At which biaxial strain in the (0001) plane does the band gap of TiSi6C7 (R3m) reach 0.883 eV, within 0.010 eV? Calculations with PBEsol in VASP answer this. The choice is limited to -1.5, -0.75, 0, +0.75 and +1.5 %, since runs are possible only there.

Starting at 0 %, the value is 0.858 eV.

Too low, but a single run gives no direction. A second run at +1.5 % gives 0.946 eV.

The last two runs, joined by a straight line, point to about +0.43 %. At +0.75 %, the nearest available setting, the value is 0.926 eV.

The target of 0.883 eV falls between the results for the adjacent settings 0 % and +0.75 %, and neither is within the tolerance. Interpolation gives about +0.28 %. Of the settings available, 0 % is closest, with 0.858 eV.